**The ionisation energy of films with (100) faces: a targeted search**

Which of 10 films with (100) faces has an ionisation energy of 5.32 eV, within 0.06 eV? The candidates are calculated one by one with PBE in VASP.

Earlier calculations provide the band gap for each candidate, as given in the following table.

```
candidate         crystal structure   film  band gap (eV)
Ga5Sb4As(100)                  Imm2  6.5 Å          0.189
ZrSiO4(100)                   I-4m2  5.6 Å          3.166
AlIn4P5(100)                   Imm2  4.1 Å          1.911
SnSiO4(100)                  Pmn2_1  6.0 Å          1.260
YAl3N4(100)                    C2/m  9.9 Å          1.180
Ga3BiAs2(100)                 I-4m2  8.5 Å          0.248
NaAuO2(100)                    C2/m  6.0 Å          1.109
Al2GaIn2Sb5(100)               Imm2  6.8 Å          0.276
GaIn2As2N(100)                I-4m2  4.0 Å          0.251
MgCd3HgTe5(100)                Imm2  9.4 Å          1.200
```

Within films with (100) faces, earlier results show a higher ionisation energy mostly accompanying a larger band gap, which guides the selection. Starting with YAl3N4(100), the calculation gives an ionisation energy of 3.83 eV. With the value too low, AlIn4P5(100) is chosen next for its larger band gap of 1.911 eV. Its result is 5.54 eV. The result lies above the target. Moving to a smaller band gap, the next candidate is SnSiO4(100), at 1.260 eV, and it gives 7.50 eV. The result for SnSiO4(100) does not follow the rule of thumb, as it moved away from the target. The band gap is therefore not all that matters, and the search is continued. With the value too high, MgCd3HgTe5(100) is chosen next for its smaller band gap of 1.200 eV. Its result is 5.29 eV. This identifies the crystal sought, after four runs.